The aim is to find the pressure at which the minimum direct gap of InP (zinc blende) reaches 0.81 eV, within 0.02 eV. Calculations with PW91 in PySCF are used. The calculations use structures relaxed with PBEsol. Only the settings 0, 1.5, 3 and 6 GPa are accessible to the calculations.

At 0 GPa, the first run yields 0.60 eV. With the value of the first run too low at the extreme setting, the search can proceed in one direction only. It continues with 3 GPa, giving 0.82 eV.

This satisfies the target within tolerance, and the search ends. Exactly 0.81 eV corresponds, by interpolation, to about 2.86 GPa.